The question is what biaxial strain in the (100) plane brings the volume per atom of SiGeO4 (P-42_1m) to 8.73 Å³, give or take 0.02 Å³. It is settled by rigid-ion Morse calculations in LAMMPS 22 Jul 2025. Runs are possible only at -1.6, -0.8, 0, +0.8 and +1.6 %.

At 0 %, the first calculation gives 8.88 Å³. -1.6 % is tried next because the value so far is too high and stretching a crystal usually gives it more volume. The result is 8.72 Å³.

That meets the target of 8.73 Å³ within the tolerance, so no further runs are needed. Exactly 8.73 Å³ would lie at roughly -1.500 %, by interpolation between runs.